For GeO2 (rutile), which thickness of a film with (100) faces gives a minimum direct gap of 2.800 eV, within 0.030 eV? We answer this with calculations in VASP, using TPSS. All structures had first been relaxed with LDA, and the calculations were then done on them. Only the settings 4.4, 6.6, 8.8 and 11 Å are available for calculation.

A first calculation at 4.4 Å yields 3.096 eV.
With the first setting already at the limit of the range and its result too high, every remaining candidate lies on one side. Next in line is 8.8 Å, with a result of 2.588 eV.
Since the target falls between the values at 4.4 Å and 8.8 Å, we try 6.6 Å, which lies in between, and obtain 2.782 eV.
The result falls within the tolerance, so no further runs are needed. In all, three runs were made.